# Locating the biaxial strain in the (010) plane at which Ag2Te (P2_1/c) attains a prescribed density

Calculations with r2SCAN in VASP are used to determine the biaxial strain in the (010) plane at which Ag2Te (P2_1/c) attains a density of 8.271 g/cm³, to within 0.010 g/cm³. It should be kept in mind that the available settings are restricted to -0.8, 0, +0.8 and +1.6 %, and no calculation can be performed between or beyond them.

The search opens with a run at -0.8 %, which gives 8.303 g/cm³. It is known that stretching a crystal usually lowers its density. With the current value too high, this fixes the side on which the search must continue, and the run with 0 % returned 8.246 g/cm³. No available setting gives a result within the tolerance. The target 8.271 g/cm³ falls between the results for the neighbouring settings -0.8 % and 0 %, yet both remain too far from it. Of these, 0 % comes closest, at 8.246 g/cm³. Interpolating linearly between them, the target would be reached near -0.35 %.